The question for MgZnO2 (P4/mmm) is which strain along [100] under uniaxial stress gives a volume per atom of 9.33 Å³ within 0.01 Å³. Runs with rigid-ion Morse in LAMMPS 22 Jul 2025 settle it. The setting can take the values -1, 0, +1 and +2 %, and runs at intermediate settings are not possible.

At −1 %, the first result is 9.24 Å³. The value so far is too low. Since stretching a crystal usually gives it more volume, the next run moves to +1 %. It gives 9.34 Å³. The result is close enough to 9.33 Å³, and no further runs are needed.